NbP (WC type): tuning the volume per atom through the biaxial strain in the (0001) plane

The task is to find the biaxial strain in the (0001) plane that brings the volume per atom of NbP (WC type) to 15.66 Å³, within 0.01 Å³. Each run is a calculation with PBEsol in Quantum ESPRESSO. Runs are possible at 0, +0.5, +1 and +1.5 %, and at no other setting.

We begin at 0 %. The result is 15.57 Å³.

So far the result is too low. It is known that stretching a crystal usually gives it more volume. The search therefore moves to +1 %. The value there is 15.76 Å³.

A straight line through the last two runs reaches the target at about +0.47 %. The nearest available setting is +0.5 %. It gives 15.67 Å³.

The result is close enough to 15.66 Å³. The search is complete after three runs.